The task is to find, among 13 crystals of space group C222 that contain carbon, a crystal with a band gap of 1.19 eV, to within 0.20 eV. Each candidate is calculated separately with PBE in VASP 6.6.1. For every candidate, the mean nearest-neighbour distance is already known from earlier calculations. Here they are.

```json
[
  {"candidate": "GeC2O6", "mean nearest-neighbour distance (Å)": 1.43},
  {"candidate": "Ti2CO6", "mean nearest-neighbour distance (Å)": 1.58},
  {"candidate": "SnC2O6", "mean nearest-neighbour distance (Å)": 1.45},
  {"candidate": "Sn2Se6C", "mean nearest-neighbour distance (Å)": 2.27},
  {"candidate": "TiTaSiC3", "mean nearest-neighbour distance (Å)": 1.97},
  {"candidate": "Sn2CO6", "mean nearest-neighbour distance (Å)": 1.64},
  {"candidate": "Sn2Te6C", "mean nearest-neighbour distance (Å)": 2.50},
  {"candidate": "Hf8C5N", "mean nearest-neighbour distance (Å)": 2.27},
  {"candidate": "Si2CO6", "mean nearest-neighbour distance (Å)": 1.49},
  {"candidate": "TiC2O6", "mean nearest-neighbour distance (Å)": 1.43},
  {"candidate": "ZrC2O6", "mean nearest-neighbour distance (Å)": 1.45},
  {"candidate": "Ge2CO6", "mean nearest-neighbour distance (Å)": 1.55},
  {"candidate": "Ti8SeC2S", "mean nearest-neighbour distance (Å)": 2.17}
]
```

Among crystals of space group C222 that contain carbon, a larger mean nearest-neighbour distance has mostly gone with a smaller band gap in earlier results. This helps us decide which candidate to try.

First in line is SnC2O6. The calculated band gap is 2.13 eV.

Too high. To bring the value down, we move to a larger mean nearest-neighbour distance. The next candidate is Sn2CO6 with 1.64 Å, and it gives 1.56 eV.

The value is above the target. We therefore choose TiTaSiC3, which has a larger mean nearest-neighbour distance of 1.97 Å, and obtain 0.00 eV.

Let us take stock. The results so far, combined with the rule that guided our choices, say that the crystal we seek should have a mean nearest-neighbour distance between 1.64 Å and 1.97 Å. Checking the list of untried candidates, we find none in this range. The search therefore ends without a find. For comparison, the closest value seen across three runs was 1.56 eV, for Sn2CO6.